Adjusting the biaxial strain in the (001) plane to obtain a given minimum direct gap in MgSiO3 (C2/m)

At which biaxial strain in the (001) plane does the minimum direct gap of MgSiO3 (C2/m) come to 4.06 eV, within 0.04 eV? I answered this with calculations using PBE in SIESTA 5.4.2. Before these calculations, I relaxed all structures with PBEsol. Only 0, +1.5, +3 and +4.5 % can be used as settings.

The first run, at 0 %, gives 4.86 eV.

First run: an extreme setting, and the value is too high. There is nothing further out in that direction, so the search moves the other way. +1.5 % gives 4.58 eV.

A straight line through the last two runs reaches the target at about +4.3 %. The nearest available setting is +4.5 %, which gives 4.07 eV.

This is within the tolerance of the target, so I stopped the search here.